### Search among crystals that contain gallium for a prescribed mean nearest-neighbour distance

Which of 15 crystals that contain gallium has a mean nearest-neighbour distance of 2.0354 Å within 0.0300 Å? To answer this, the mean nearest-neighbour distance was calculated candidate by candidate using SevenNet-0 in SevenNet 0.13.0.

The following table lists the known mean atomic mass of each candidate.

| candidate | structure | mean atomic mass (u) |
|---|---|---|
| Al3Ga2InN6 | P3m1 | 35 |
| ScAl2GaN4 | P3m1 | 28 |
| ScGa2Ru | Heusler | 71 |
| GaAlN2 | Cm | 31 |
| GaAlSb2 | P-4m2 | 85 |
| Li3AlGa2S5O | Cm | 30 |
| ScGaO3 | R-3 | 33 |
| GaInGeO4 | R3m | 46 |
| LaAl2Ga2 | I4/mmm | 66 |
| Al2Ga2Sb3P | Pm | 74 |
| AlGaO3 | R32 | 29 |
| AlGa5P6 | Cm | 47 |
| Ba3TaGa3Si2O14 | P321 | 47 |
| LuAlGa2O6 | R3 | 44 |
| YGaO3 | R3c | 41 |

The choice of candidates relied on earlier results for crystals that contain gallium, in which the mean nearest-neighbour distance is mostly larger where the mean atomic mass is higher.

Starting with ScGaO3, the mean nearest-neighbour distance comes out as 1.9919 Å.

The result is too low. The next candidate, Al3Ga2InN6, has a higher mean atomic mass (35 u) and gives 1.9382 Å.

Against the rule of thumb, Al3Ga2InN6 lies further from the target. Other factors than the mean atomic mass evidently matter. The search continues. To raise the result, a candidate with a higher mean atomic mass was selected: YGaO3, with 41 u. It gives 2.0269 Å.

This crystal meets the criterion, and the search stops here.